**Biaxial strain in the (001) plane as a means of setting the mean nearest-neighbour distance of BiSbSeO2 (Cmmm)**

At which biaxial strain in the (001) plane does the mean nearest-neighbour distance of BiSbSeO2 (Cmmm) attain 2.436 Å, within a tolerance of 0.001 Å? This question is addressed by r2SCAN calculations in VASP. Runs could be performed exclusively at -2.25, -1.5, -0.75 and 0 %, and no intermediate settings were considered.

The first run, at -2.25 %, gives 2.418 Å. The value obtained so far is too low. Since stretching a crystal usually moves its atoms apart, the next run used -0.75 %, which gave 2.430 Å. The straight line through the preceding two runs meets the target at roughly 0.00 %. At the nearest available setting, 0 %, the result is 2.436 Å. The value thus meets the target of 2.436 Å within the stated tolerance, and the search ends here after three runs.